Which of these 12 single layers has an energy above the bulk of 0.165 J/m², within 0.010 J/m²? I answered this with CHGNet 0.3.0+D3(BJ) calculations in the chgnet package, one candidate after another. The mean nearest-neighbour distance of each candidate is known from earlier calculations:

| candidate | mean nearest-neighbour distance (Å) |
|---|---|
| WSe2 | 2.54 |
| CdBr2 | 2.81 |
| MoTeSe | 2.61 |
| CdCl2 | 2.67 |
| BiSbTe3 | 3.04 |
| W2SeS3 | 2.43 |
| Ga2TeSe | 2.51 |
| Sb2Te2Se | 2.97 |
| CaCdBr4 | 2.82 |
| WMoSe4 | 2.53 |
| GeSeS | 2.47 |
| CdI2 | 3.01 |

I rely on a trend seen in earlier results for single layers: those with a larger mean nearest-neighbour distance mostly have a lower energy above the bulk.

The first candidate is CdBr2, and its energy above the bulk comes out as 0.203 J/m².

That is too high, so I take a crystal with a larger mean nearest-neighbour distance: CaCdBr4, with 2.82 Å. It gives 0.166 J/m².

This is the crystal I was looking for.